### CsI (rock salt): finding the biaxial strain in the (001) plane that gives a target band gap

This section finds the biaxial strain in the (001) plane that gives CsI (rock salt) a band gap of 3.950 eV, within 0.010 eV. All runs used PBEsol as implemented in GPAW 26.7.0. Only -3, -1.5, 0, +1.5 and +3 % are available as settings for the runs.

At 0 %, the result is 3.910 eV. Too low. The next run, at -1.5 %, shows which way to go: it gives 3.950 eV. This meets the target within the tolerance. The search required two runs.